For InSb (wurtzite), the question is which share of Sb replaced by Te gives a lattice parameter c of 7.6914 Å, with a tolerance of 0.0060 Å. The runs use SevenNet-l3i5+D3(BJ) in SevenNet 0.13.0. Calculations are available only at 0, 5.56, 12.5 and 25 %.

A first run at 12.5 % yields 7.5904 Å.

The value is too low, and a single run does not tell which direction to take, so a second run follows at 25 %, giving 7.6919 Å.

The result is within the tolerance, and with that the search is complete after two runs.

To hit exactly 7.6914 Å, interpolation between the runs suggests a setting of about 24.94 %.